Using PBE in VASP, we calculate the formation energy of 12 crystals of space group Amm2 one at a time until one reaches −0.322 eV/atom, within 0.070 eV/atom. For each candidate, the mean atomic mass is known in advance, as the following table shows.

```
candidate    mean atomic mass (u)
AlIn3As3P                   78.40
Mn3Au3Sn2                  124.14
Hf3Ti2NbN6                  67.35
Li4Ru3MoP4                  45.90
Mn3CuAu2Sn2                107.47
Li4Co3MoP4                  35.37
MgCdSn2PbS5                 74.16
Al3GaSbAs2P                 56.66
KMgZn3AsO3                  42.50
Ag3Au3Sn2                  143.99
Zr2HfAl3Ni3                 68.66
Zr2HfGeO8                   46.80
```

Earlier results for crystals of space group Amm2 show that those with a higher mean atomic mass mostly have a higher formation energy, and we use this to guide the choice of the next candidate.

1. Hf3Ti2NbN6 is calculated first, and its formation energy is −1.576 eV/atom.
2. That is too low, so the next candidate should have a higher mean atomic mass: Mn3Au3Sn2, with 124.14 u, which gives 0.089 eV/atom.
3. On a straight line through the last two points, the target corresponds to a mean atomic mass of about 110.12 u. We therefore take Mn3CuAu2Sn2, whose mean atomic mass of 107.47 u is the closest left, and obtain 0.105 eV/atom.
4. The result for Mn3CuAu2Sn2 moved away from the target, against the rule of thumb, so the mean atomic mass is not all that counts. The search continues nonetheless. Since the result is above the target, we turn to a crystal with a lower mean atomic mass, namely AlIn3As3P (78.40 u). It gives −0.293 eV/atom.

The search is thus finished after four runs, since this crystal is the one we set out to find.